### Selecting one of the crystals that contain indium by its band gap

Among 14 crystals that contain indium, I looked for one with a band gap of 1.24 eV (within 0.08 eV), calculating candidates one by one with LDA in CP2K 2026.2. From earlier calculations, the mean nearest-neighbour distance is already available for all candidates:

| candidate | mean nearest-neighbour distance (Å) |
|---|---|
| Ga2In2SbAs3 (Amm2) | 2.53 |
| In4TeSeS2 (Pm) | 2.59 |
| Ga5InN6 (Cm) | 1.95 |
| AlIn3N4 (P3m1) | 2.04 |
| InB5N6 (P-62m) | 1.51 |
| Al4InBN6 (P3m1) | 1.81 |
| Al2InAs3 (I-4m2) | 2.47 |
| Ga3In2P5 (R3m) | 2.38 |
| In2Sb2Te3Se3 (Imm2) | 2.90 |
| InBiTeSe2 (R3m) | 2.86 |
| AlInB2N4 (P-4m2) | 1.72 |
| In8Se7S (Pm) | 2.61 |
| AlGa2InP4 (P-42m) | 2.37 |
| Al2In2AsP3 (P3m1) | 2.43 |

Among crystals that contain indium, a larger mean nearest-neighbour distance has generally gone together with a smaller band gap in earlier results. The selection here is guided accordingly.

The calculation for In8Se7S, the first candidate, gives 0.26 eV. Since the result is below the target, I chose a crystal with a smaller mean nearest-neighbour distance, namely AlIn3N4 (2.04 Å), which gave 0.33 eV. Too low, so InB5N6 was next, as its mean nearest-neighbour distance of 1.51 Å is smaller. The result was 3.16 eV. A linear estimate from the last two points places the target near a mean nearest-neighbour distance of 1.87 Å. The closest remaining candidate is Al4InBN6, at 1.81 Å, which yielded 1.29 eV. That matches the target of 1.24 eV, so this crystal is the one looked for.